Among 10 crystals of space group C2 that contain oxygen, I looked for one with a minimum direct gap of 2.504 eV (within 0.200 eV), calculating candidates one by one with SCAN in VASP. These values refer to structures relaxed beforehand with PBE.

For guidance, the table gives the known mean atomic mass of every candidate.

| candidate | mean atomic mass (u) |
|---|---|
| YScSi2O7 | 27.5 |
| Au2BiAsO8 | 67.2 |
| AlInN2O8 | 24.8 |
| LuYSi2O7 | 39.3 |
| Au2SbAsO8 | 59.9 |
| Au2AsPO8 | 52.3 |
| Ti3Se2O4 | 40.6 |
| Sn3Se2O4 | 64.2 |
| ScAlN2O8 | 19.0 |
| Ge3Se2O4 | 48.9 |

The choice of the next candidate is guided by earlier results for crystals of space group C2 that contain oxygen, in which a higher mean atomic mass mostly coincided with a smaller minimum direct gap.

For the first candidate, LuYSi2O7, the minimum direct gap comes out as 5.179 eV.

The value is too high. Moving to a higher mean atomic mass, the next candidate was Au2BiAsO8, with 67.2 u, and it gave 1.390 eV.

A linear estimate from the last two results points to a mean atomic mass near 59.0 u. The closest remaining candidate is Au2SbAsO8, at 59.9 u, which gives 2.371 eV.

This crystal is accordingly the one that was being looked for, and no further candidates need to be examined.